# Finding the right share of Si replaced by Sn for the density of SiO2 (rutile)

To find the share of Si replaced by Sn at which SiO2 (rutile) has a density of 6.37 g/cm³ (within 0.10 g/cm³), I did a series of PBEsol runs with VASP. The set-up only allows runs at 0, 25, 50, 75 and 100 %, so I can't check any intermediate values.

A first calculation at 50 % came out at 5.81 g/cm³. This falls short of the target. With only one point it is unclear in which direction to move, so the next run was at 0 %, which gave 4.23 g/cm³. A linear estimate from the last two points puts the target at roughly 68 %, so the next run was at 75 %, the closest available setting, giving 6.40 g/cm³. That falls within the tolerance, so no further runs were needed.